At which biaxial strain in the (001) plane does the maximum atomic spin moment of BaMnGe (P4/nmm) reach 3.580 μB, to within 0.006 μB? Calculations with vdW-DF-cx in SIESTA can answer that. The atoms sit where a prior relaxation with PBE placed them. Not every setting is open to calculation. Runs can be carried out at -2.4, -1.6, -0.8 and 0 % only.

At 0 %, the starting point, the result is 3.622 μB. With the first run at a limit of the range and its value too high, the remaining candidates all lie on one side. Trying -0.8 % next gives 3.582 μB. Close enough: the search is complete.